**Screening crystals that contain hafnium by minimum direct gap**

Which of these 11 crystals that contain hafnium has a minimum direct gap of 2.4 eV, give or take 0.1 eV? We work through them one by one with PBEsol runs in VASP.

For a start, here is the mean nearest-neighbour distance of each candidate from earlier calculations.

```
candidate              mean nearest-neighbour distance (Å)
Zr2HfTiO8 (I-42m)                                   1.9786
ZrHfTiPb3O9 (P3m1)                                  2.0760
Li4Hf2SiGeO10 (P-4m2)                               1.8344
CaHfAl2O6 (Imm2)                                    1.9334
Hf2TiGeO8 (P2/m)                                    1.9572
BaNaHfNbO6 (F-43m)                                  2.1702
ZrHfSi2O8 (C222)                                    1.8306
Mg2ZrHfO6 (I4/m)                                    2.0927
Hf2In2O7 (C2/m)                                     1.9848
HfP2S6 (Fdd2)                                       2.0820
Sc4HfSi2GeO14 (Cm)                                  1.7876
```

Among crystals that contain hafnium, a larger mean nearest-neighbour distance mostly goes with a smaller minimum direct gap in earlier results. We use that to guide the choice. The first run is ZrHfTiPb3O9, giving 2.8 eV. Since the value exceeds the target, the next candidate is Mg2ZrHfO6, whose mean nearest-neighbour distance is larger at 2.0927 Å. Its result is 2.0 eV. Too low, so we chose HfP2S6, with a smaller mean nearest-neighbour distance of 2.0820 Å. It gives 2.3 eV. This is the crystal we were looking for, found after three runs.